Crystals that contain magnesium screened by density

Which of 11 crystals that contain magnesium had a density of 4.391 g/cm³, to within 0.200 g/cm³, was determined by calculating one candidate at a time with PBEsol in VASP.

The known values of mean atomic mass for the candidates were:

<table>
<tr><th>candidate</th><th>mean atomic mass (u)</th></tr>
<tr><td>Mg3H2Cl4 (I4/mmm)</td><td>24.1</td></tr>
<tr><td>MgTiBi2S6 (R3)</td><td>68.2</td></tr>
<tr><td>MgZnPt (Imma)</td><td>94.9</td></tr>
<tr><td>Mg2ScCuS4 (I-42m)</td><td>35.7</td></tr>
<tr><td>Mg2ZnCd3Se2S4 (P3m1)</td><td>61.5</td></tr>
<tr><td>Mg3Ge2O7 (Cmc2_1)</td><td>27.5</td></tr>
<tr><td>Mg4P2Se (P4/mmm)</td><td>34.0</td></tr>
<tr><td>La2Mg5Cd3 (C222)</td><td>73.7</td></tr>
<tr><td>MgAuSn (P6_3mc)</td><td>113.3</td></tr>
<tr><td>Mg2Zn2OF6 (Pmmn)</td><td>28.1</td></tr>
<tr><td>MgCrPBr (Pmm2)</td><td>46.8</td></tr>
</table>

For crystals that contain magnesium, earlier results showed that the density was mostly higher where the mean atomic mass was higher. The search made use of this.

1. La2Mg5Cd3 was calculated first and gave 4.812 g/cm³.
2. The value lay above the target. MgTiBi2S6, with a lower mean atomic mass of 68.2 u, was calculated next and gave 5.121 g/cm³.
3. MgTiBi2S6 did not follow the expected trend. Its result lay further from the target, showing that more than the mean atomic mass mattered, and the search continued from there. A result that high called for a lower mean atomic mass. The next candidate, MgCrPBr, with a mean atomic mass of 46.8 u, gave 3.189 g/cm³.
4. A straight line through the last two results put the target at a mean atomic mass of about 60.1 u. Of the remaining candidates, Mg2ZnCd3Se2S4 (61.5 u) came nearest and gave 4.205 g/cm³.

The result matched the target of 4.391 g/cm³ within the tolerance, so this crystal was the one sought.